I am looking for the pressure at which the shortest interatomic distance of InMo3Se3 (P6_3/m) comes to 2.533 Å (within 0.003 Å), using PBEsol in the unnamed code. I have set up calculations at -2, -1, 0, 0.3, 0.7, 1.5, 3, 5 and 10 GPa only. Settings between these values are not possible.

My first calculation was at 5 GPa. The result is 2.568 Å.

The value so far was too high. Since pressure usually brings the atoms closer together, I moved to 10 GPa, on the side this points to, and obtained 2.534 Å.

This meets the target within the tolerance, so I concluded the search after two runs.